### On the biaxial strain in the (10-10) plane required for a given bulk modulus of SiC (wurtzite)

At which biaxial strain in the (10-10) plane does the bulk modulus of SiC (wurtzite) come to 236 GPa, within 1 GPa? Calculations with PBEsol, carried out in Quantum ESPRESSO 7.5, are used to answer this. A run may be performed at each of the settings -1, -0.5, 0, +0.5 and +1 %, but at no other setting.

At 0 %, the first calculation yields 222 GPa.

The value is too low, but the direction in which to move is not yet known. A second run is therefore made at +0.5 %, giving 215 GPa.

The straight line through the two most recent results meets the target at roughly −1.00 %. At −1 %, the nearest setting available, the result is 236 GPa.

This is within the tolerance, and the search ends here.